Goal: find the pressure at which the density of VInSnC (P3m1) reaches 6.387 g/cm³, within 0.010 g/cm³. Calculations with PBE in Quantum ESPRESSO are used to answer this. Runs can be done at 0, 0.5, 1, 1.5 and 2 GPa only.

At 0 GPa, the first calculation returns 6.160 g/cm³. With the value too low and the fact that pressure raises the density, 1 GPa is the next setting to run. It yields 6.269 g/cm³.

From the last two runs, a linear estimate gives roughly 2.08 GPa. The closest setting that can be run is 2 GPa, and it yields 6.380 g/cm³. Close enough to 6.387 g/cm³. Done after three runs.